The task is to find the biaxial strain in the (001) plane at which CsPbF3 (cubic perovskite) has a minimum direct gap of 3.88 eV, within 0.01 eV. The runs use HSE06@PBE in GPAW. All structures come from an earlier relaxation with PBE, a different method. The setting must be one of -1.5, -0.75, 0, +0.75 and +1.5 %, as no other runs are possible.

At 0 %, the first run gives 3.97 eV. The result lies above the target. To find the direction, a second run is made at −0.75 %: 3.88 eV. Here the result meets the target of 3.88 eV within the tolerance, and the search is finished.